### Looking through crystals that contain phosphorus for a target minimum direct gap

This search goes through 8 crystals that contain phosphorus, calculating one minimum direct gap at a time with PW91 in Quantum ESPRESSO, until one comes within 0.04 eV of 1.09 eV. The structures used here come from an earlier relaxation with PBE, not with the method of the present calculations. The following table shows the known mean atomic mass of each candidate.

| candidate | structure | mean atomic mass (u) |
|---|---|---|
| Al2B3PN4 | Imm2 | 17 |
| Ga7As2P5 | R3m | 57 |
| Li2BiPF12 | P-1 | 30 |
| Al4SbAsP2 | R3m | 46 |
| Ga3As2P | I-4m2 | 65 |
| AlIn2As2P | P3m1 | 73 |
| Al4GaIn2P7 | Imm2 | 45 |
| K3P | P6_3/mmc | 37 |

Earlier results for crystals that contain phosphorus show that those with a higher mean atomic mass mostly have a smaller minimum direct gap. We use this to guide the choice of the next candidate. First, we calculate K3P. The result is 0.32 eV. Since the result is below the target, we look for a lower mean atomic mass. Al2B3PN4, at 17 u, gives 1.11 eV. This result meets the tolerance, so this crystal is the one we wanted.